Finding a crystal with a chosen shear modulus among crystals of space group P-4m2

We have 10 crystals of space group P-4m2. We want one with a shear modulus of 20 GPa, give or take 3 GPa. Each candidate is calculated in turn with PBEsol in VASP.

The following table lists the volume per atom of the candidates. All values come from earlier calculations.

| candidate | volume per atom (Å³) |
|---|---|
| InBAs2 | 20.08 |
| MgCdS2 | 23.61 |
| Zn2TeS | 23.36 |
| Al3CuP2S2 | 19.25 |
| B2SbP | 14.49 |
| GePb2C | 24.68 |
| GaAlAs2 | 22.82 |
| Li2Zn2SbP | 17.96 |
| ZrHf2Si4SnO16 | 10.77 |
| Sr2CdSe2F2 | 21.77 |

Earlier results for crystals of space group P-4m2 show a trend. Those with a larger volume per atom mostly have a lower shear modulus. We use this to guide the choice. We calculate InBAs2 first. Its shear modulus is 44 GPa. The last result is too high. So the next candidate has a larger volume per atom: Zn2TeS, at 23.36 Å³. It gives 28 GPa. Too high. The next choice is GePb2C, whose volume per atom is larger, at 24.68 Å³. Its result is 12 GPa. Drawing a straight line through the last two results gives about 24.02 Å³ for the volume per atom. Of those left, MgCdS2 (23.61 Å³) is nearest: 18 GPa. This is the crystal we wanted. No further candidates are needed.